The mean nearest-neighbour distance of MgTe (wurtzite) depends on the share of Mg replaced by Zn. Which share of Mg replaced by Zn gives 2.702 Å, within 0.003 Å? PBE calculations in the unnamed plane-wave code are used to find out. Runs are available only at 0, 25, 62.5, 75 and 100 %.

The search starts at 75 %. The result is 2.695 Å.

The result is too low. One point does not give a direction. So the next run is at 25 %, giving 2.732 Å.

A straight line through the last two runs reaches the target at about 66 %. The nearest setting available is 62.5 %. It gives 2.703 Å.

This is within the tolerance. The search ends.

The runs above are collected in the following table, oldest first.

| share replaced (%) | mean nearest-neighbour distance (Å) |
|---|---|
| 75 | 2.695 |
| 25 | 2.732 |
| 62.5 | 2.703 |